Biaxial strain in the (0001) plane required for a target density in Ni3Pd3Si2Ge (P-6)

At which biaxial strain in the (0001) plane does the density of Ni3Pd3Si2Ge (P-6) come to 8.719 g/cm³, to within 0.005 g/cm³? Calculations with PET-OMat-S in UPET are used to find out. Permitted settings for the runs: 0, +0.8, +1.6 and +2.4 %.

Run 1 at +0.8 % gives 8.779 g/cm³.
Stretching a crystal usually lowers its density, and the value so far is too high. The next run accordingly uses +1.6 % and yields 8.749 g/cm³.
A linear estimate from the last two points puts the target near +2.40 %. The run at +2.4 %, the closest available setting, gives 8.719 g/cm³.
The deviation from the target is within the tolerance, which ends the search.